Calculations with Quantum ESPRESSO at the TPSS level were used to find the biaxial strain in the (110) plane for which the minimum direct gap of LiCl (rock salt) lies within 0.020 eV of 6.477 eV. All structures had first been relaxed using r2SCAN. Only a fixed set of settings could be run, namely -3, -1.5, 0, +1.5 and +3 %.

A first run at 0 % resulted in 6.655 eV. The value was too high. Since one run alone does not indicate the direction, a second run followed at +3 %, giving 6.270 eV.

The last two runs, joined by a straight line, point to about +1.4 %. I therefore calculated at +1.5 % and obtained 6.465 eV. Since this value lies within the tolerance, no further runs were needed, and the search took three runs in total.